The pressure giving a mean nearest-neighbour distance of 2.859 Å ± 0.003 Å for K4Cd2CS2 (P4/mmm) is sought. Runs are made with PBE in the unnamed plane-wave code. Calculations can be carried out at 0, 0.5, 1, 1.5 and 2 GPa and at no other settings.

At 0 GPa, 2.889 Å is obtained.

Result so far: too high. It is known that pressure usually brings the atoms closer together. Accordingly, 1 GPa was run next and gave 2.861 Å. The result lies within the tolerance of the target, so the search was ended after two runs.